**Screening crystals that contain copper by transverse speed of sound**

This search goes through 9 crystals that contain copper one at a time, calculating the transverse speed of sound with MACE-MPA-0 in MACE, until one reaches 2.457 km/s within 0.060 km/s.

The volume per atom of each candidate is already known from earlier calculations:

```
candidate     structure  volume per atom (Å³)
TiCuRuW            P4mm                14.343
CoNiCu               C2                11.263
AlCu5Hg2         I4/mmm                14.657
CdCu2SiTe3Se         Cm                27.539
Al2CuRu3         P4/mmm                13.389
Co2NiCu3          P-3m1                11.389
AlCuSb2P2            C2                21.664
Cu3Rh              R-3m                12.807
In2CuSn2           C2/c                24.140
```

For crystals that contain copper, earlier results show that a larger volume per atom mostly goes with a lower transverse speed of sound. The choice of candidate follows this.

1. We began with CdCu2SiTe3Se, which gives 1.860 km/s.
2. Below the target, hence a smaller volume per atom: AlCuSb2P2, with 21.664 Å³, gives 2.018 km/s.
3. The value is too low, so the next candidate, TiCuRuW, has a smaller volume per atom (14.343 Å³). It yields 2.460 km/s.

That identifies the crystal sought, and no further candidates are needed.